This search determines the biaxial strain in the (001) plane that brings the minimum direct gap of Cs2GeCl6 (Fm-3m) to 2.04 eV, within 0.01 eV. Calculations use PBEsol and are performed in VASP 6.6.1. Runs are available only at the following settings: -2.25, -1.5, -0.75 and 0 %.

First run: setting 0 %, result 2.18 eV.

The first run used a setting at one end of the available range and gave a value above the target. Only settings on one side remain. The next run uses -1.5 % and gives 2.09 eV.

A straight line through the two most recent results crosses the target at approximately -2.33 %. Calculated at -2.25 %: 2.04 eV.

This meets the target: at -2.25 % the value is 2.04 eV. The search used three runs.